The question was at which biaxial strain in the (0001) plane the minimum optical phonon frequency of MgZnO2 (R3m) reaches 112.0 cm⁻¹, to within 0.4 cm⁻¹. I've tried to answer it with PBEsol calculations in Quantum ESPRESSO 7.5. I should mention that I'm limited to -0.75, 0, +0.75 and +1.5 %, and runs at any other setting aren't possible.

The first run, at 0 %, gave 115.0 cm⁻¹. Since the result is above the target and one run says nothing about the direction, I ran a second calculation at +1.5 %, which came to 120.0 cm⁻¹. A linear estimate from the last two points puts the target at roughly −0.90 %, so the next run was at −0.75 %, the closest available setting, giving 112.0 cm⁻¹. This meets the target of 112.0 cm⁻¹. The answer is therefore −0.75 %, with 112.0 cm⁻¹, found in three runs.